Task: find the pressure at which LuPO4 (I4_1/amd) has a volume per atom of 11.079 Å³ (tolerance 0.040 Å³). Calculations are run with PBEsol in GPAW 26.7.0. Only the settings 0, 3, 6 and 12 GPa are available for calculation.

The first run is made at 0 GPa. Result: 11.498 Å³. Result so far: too high. It is known that pressure lowers the volume per atom. Accordingly, 6 GPa was run next and gave 11.100 Å³. The result lies within the tolerance of the target, so the search was ended after two runs.